What share of Zr replaced by Ti brings the band gap of ZrZnN2 (P3m1) to 1.4 eV, within 0.1 eV? This was settled by calculations with PBEsol, using PySCF. The crystal structures had been relaxed with r2SCAN before these calculations were made. Runs can only be carried out at the following settings: 0, 33.3, 66.7 and 100 %.

First, a run at 0 % was made, giving 2.0 eV. Since the first run already used an extreme setting and its value came out too high, the search could only continue in one direction. The next run was made at 33.3 %, which gave 1.7 eV.

A linear estimate from the last two runs puts the target at about 67 %, so the nearest setting available, 66.7 %, was used next. It gave 1.4 eV. With this result the target of 1.4 eV is reached within the tolerance, and the search was ended after three runs.

For reference, the runs are collected in the table below, in order of execution.

| share replaced (%) | band gap (eV) |
|---|---|
| 0 | 2.0 |
| 33.3 | 1.7 |
| 66.7 | 1.4 |